Calculations with PBEsol in VASP 6.6.1 were run for GeO2 (rutile) to find the pressure giving a volume per atom of 8.854 Å³, within 0.030 Å³. Calculations were possible only at 0, 4, 8 and 16 GPa, so the search was restricted to these settings.

The first run, at 0 GPa, gave 9.425 Å³. Because pressure lowers the volume per atom, a value that was too high pointed towards 4 GPa. The run at 4 GPa gave 9.267 Å³. A straight line through the last two runs reached the target at about 14.5 GPa. The nearest available setting was 16 GPa, which gave 8.872 Å³. This was within the tolerance, and the search ended there.